The aim is to find the biaxial strain in the (001) plane at which the maximum zone-centre phonon frequency without LO shift of TiO2 (rutile) reaches 770.5 cm⁻¹, to within 2.0 cm⁻¹. The maximum zone-centre phonon frequency without LO shift is calculated with SevenNet-l3i5 in SevenNet 0.13.0. Calculations are available only at the following settings: -1.5, -0.75, 0, +0.75 and +1.5 %.

The first run, at 0 %, gives 757.0 cm⁻¹. The value is too low. As a single run gives no direction, a second is made at −1.5 %, giving 782.5 cm⁻¹. A linear estimate based on the last two runs gives about −0.79 %. Taking the nearest available setting, −0.75 %, the result is 769.2 cm⁻¹. That is close enough to 770.5 cm⁻¹, and no further runs are made. In total three runs were needed.